Locating a crystal of a given maximum lasting d-shell moment among crystals of space group Cmmm

We ask which of 13 crystals of space group Cmmm has a maximum lasting d-shell moment of 2.12 μB, within 0.07 μB, and calculate the maximum lasting d-shell moment one candidate at a time with PBEsol+DMFT in w2dynamics 1.1.5 on the bands of Quantum ESPRESSO 7.5. The crystal structures stem from an earlier r2SCAN relaxation. The DMFT results are for the paramagnetic state at 600 K. The table below lists the maximum instantaneous d-shell moment of every candidate from earlier calculations.

```
candidate,max. instantaneous moment of a d shell (μB)
Hf3TiO8,1.14
Zr3VC4,1.74
ZnFe5,2.50
Al3RhRu2,1.38
ZrTi2C,1.59
WMoSi2Ge2,1.69
WMo,1.73
NbW,1.71
BaNi3O4,1.91
TaWMo4,1.74
TiTaMo4,1.74
TaMoO4,1.95
ZrTaCo4Si4,1.34
```

The search draws on earlier results for crystals of space group Cmmm, in which the maximum lasting d-shell moment is mostly larger where the maximum instantaneous d-shell moment is larger.

NbW comes first and gives 0.06 μB. Since the value lies below the target, we choose a larger maximum instantaneous d-shell moment and calculate ZnFe5 (2.50 μB), which gives 2.12 μB. This crystal is the one the search looks for, so it ends here.